**Finding the biaxial strain in the (11-20) plane that gives AlCuO2 (P6_3/mmc) a chosen density**

Using WC in SIESTA 5.4.2, we look for the biaxial strain in the (11-20) plane that brings the density of AlCuO2 (P6_3/mmc) to 5.175 g/cm³, within 0.010 g/cm³. We treat the settings as a discrete list: -3.6, -2.4, -1.2 and 0 %. A run at any value outside this list is not possible.

We begin at 0 %, which gives 5.082 g/cm³.

The last value is too low, and stretching a crystal usually lowers its density. So we step to -1.2 %, where the calculation returns 5.171 g/cm³.

That value lies close enough to the target, 5.175 g/cm³, and we stop after two runs.